Goal: among 12 crystals of three elements, find one with a minimum direct gap of 3.1 eV (tolerance 0.3 eV). Each candidate is calculated separately in VASP at the mBJ level. Geometries come from an earlier relaxation with PBEsol.

Known mean atomic masses of the candidates:

| candidate | structure | mean atomic mass (u) |
|---|---|---|
| Hf3SiO8 | Immm | 58 |
| Li2Si2O5 | I4_1/a | 17 |
| RbLiF2 | C2/c | 33 |
| MgTiO3 | I4/mcm | 24 |
| AlGa2As3 | P6_3mc | 65 |
| Zn2TeSe | R3m | 84 |
| CaSb2O6 | P-31m | 42 |
| Al2SbAs | Cm | 63 |
| Cd2SnS3 | P-3m1 | 73 |
| SnSiO4 | Pmmm | 35 |
| AlBN2 | P3m1 | 16 |
| Cu4HN | P-43m | 45 |

Among crystals of three elements, a higher mean atomic mass mostly goes with a smaller minimum direct gap, according to earlier results. The choice follows this.

1. Starting with Al2SbAs, the minimum direct gap comes out at 1.3 eV.
2. The result is below target. Next comes Cu4HN, whose mean atomic mass is lower at 45 u, and it gives 0.2 eV.
3. The rule of thumb fails for Cu4HN: its result lies further off. The mean atomic mass is only a rough guide. To bring the value up, MgTiO3 is chosen (mean atomic mass 24 u, lower). Result: 3.3 eV.

Close enough to 3.1 eV, so this crystal is the answer. Stopped after three runs.